## Searching crystals that contain tellurium for a given effective electron mass

Take 13 crystals that contain tellurium. We're looking for an effective electron mass of 0.295 mₑ, to within 0.020 mₑ. We compute one candidate at a time, with r2SCAN in VASP. Before these runs, the structures had already been relaxed, using PBE+D3(BJ).

First, the band gap of each candidate. These come from earlier calculations.

```
candidate      structure  band gap (eV)
TeO2                Pbca          2.397
Bi2Sb2TeSe2S3         Cm          0.627
Bi2Sb2Te2SeS3         Cm          0.497
In4Te2SeS           P3m1          0.607
ZrTe2O8            P-3m1          3.190
MoTeSe             P-6m2          0.692
AlGa2InTe4          P3m1          0.493
GaIn3TeSe3          P3m1          0.747
Ga4TeSe2S           P3m1          0.976
Bi2Sb2Te3S3           Cm          0.444
BiSb3Te2Se4           Pm          0.399
CdMoTeO6         P-42_1m          3.407
BiTeF             P6_3mc          1.220
```

Here is a useful trend. Among crystals that contain tellurium, when the band gap is larger, the effective electron mass is mostly larger too. Earlier results show this. We follow it.

1. Let's begin with ZrTe2O8. We get 0.600 mₑ.
2. That's above the target. We go for a smaller band gap: TeO2, with 2.397 eV. Result: 0.502 mₑ.
3. Put a straight line through the last two results. It puts the target at a band gap of about 0.722 eV. Of those left, GaIn3TeSe3 comes closest, at 0.747 eV. It gives 0.106 mₑ.
4. From the last two points, a straight line gives a band gap of roughly 1.534 eV. BiTeF is closest among the rest, at 1.220 eV. We get 0.284 mₑ.

Good. This is the crystal we wanted.